Screening crystals that contain strontium for a chosen bulk modulus

Our goal is to find, among 11 crystals that contain strontium, a crystal with a bulk modulus of 132.11 GPa, to within 5.00 GPa. The bulk modulus is calculated with MACE-MPA-0 in MACE 0.3.16, one candidate at a time. We start from what earlier calculations tell us about the formation energy of each candidate:

```
candidate,structure,formation energy (eV/atom)
SrCd2As2,P-3m1,-0.637
Sr2ScNbO6,P4/mmm,-3.181
SrTiRu2Si2,P4mm,-0.486
Sr3Ta2NbO9,P-3m1,-2.990
SrMgS2,P4/mmm,-1.604
Sr4TeS3,Pm-3m,-1.981
SrCaRu2O6,Fm-3m,-1.844
Ba2SrSn3O9,P-3m1,-2.331
Sr2ZrHfO6,P4/m,-3.464
BaSrTiSnO6,F-43m,-2.795
BaSrHfTiO6,Pmm2,-3.387
```

Earlier results for crystals that contain strontium show that those with a higher formation energy mostly have a lower bulk modulus, and we use this to guide the choice.

First up is SrMgS2, with a bulk modulus of 56.29 GPa.

This is below the target. The next crystal is Sr3Ta2NbO9, whose formation energy of −2.990 eV/atom is lower. It gives 176.90 GPa.

From the last two results, a straight line says we need a formation energy of roughly −2.475 eV/atom. Among the remaining crystals, Ba2SrSn3O9 is nearest with −2.331 eV/atom. Its result is 134.57 GPa.

This is the one, so we stop the search here.